Target: a volume per atom of 12.62 Å³ ± 0.02 Å³ for GeC (zinc blende). Runs with GFN1-xTB in tblite vary the strain along [111] under uniaxial stress until the target is met. Runs are possible only at 0, +1.2, +2.4 and +3.6 %.

We start at +3.6 % and get 12.72 Å³. With the value too high, the search turns to +1.2 %, because stretching a crystal usually gives it more volume. The run gives 12.52 Å³.

By a straight line through the two latest runs, the target falls at about +2.4 %. The closest setting, +2.4 %, yields 12.62 Å³. This meets the target of 12.62 Å³ within the tolerance, and the search stops.